The search looks among 12 films with (11-20) faces that contain sulfur for one with an electron affinity of 3.14 eV, to within 0.06 eV. Candidates are calculated one after the other with HSE06 in VASP. Structural relaxation was done beforehand with PBEsol, a different method from that of the calculations themselves. For each candidate, the band gap is already known from earlier calculations:

| candidate | crystal structure | film | band gap (eV) |
|---|---|---|---|
| GaCuTeS(11-20) | R3m | 4.0 Å | 2.592 |
| AgBiS2(11-20) | R-3m | 6.2 Å | 1.289 |
| ScInS2(11-20) | – | 7 Å, S at the surface | 1.410 |
| Mg3Te2S(11-20) | P-3m1 | 4.0 Å | 2.446 |
| ZnBe3Se2S2(11-20) | R3m | 9.0 Å | 2.977 |
| Na2YBiS4(11-20) | – | 8 Å, Y at the surface | 3.466 |
| Al2CS(11-20) | R3m | 3.4 Å | 2.642 |
| ZnSiCS(11-20) | R3m | 9.9 Å | 1.898 |
| Pb2TeS(11-20) | R-3m | 8.7 Å | 1.646 |
| MgHg2SeS2(11-20) | P3m1 | 8.4 Å | 2.117 |
| Cd2TeS(11-20) | P3m1 | 4.3 Å | 3.208 |
| ScInSeS(11-20) | – | 7 Å, Se at the surface | 1.755 |

For films with (11-20) faces that contain sulfur, earlier results suggest that the electron affinity is mostly smaller where the band gap is larger. The choice of candidates follows this trend.

The first candidate is GaCuTeS(11-20), with an electron affinity of 3.35 eV. Too high, so ZnBe3Se2S2(11-20) is tried next, with a larger band gap of 2.977 eV. Its result is 3.39 eV. Contrary to the rule of thumb, ZnBe3Se2S2(11-20) took the value further from the target. The band gap is evidently not the only factor, and the search goes on. Since the value is too high, the search turns to a larger band gap, choosing Cd2TeS(11-20) (3.208 eV). It gives 3.11 eV. This is the crystal the search was looking for, found after three runs.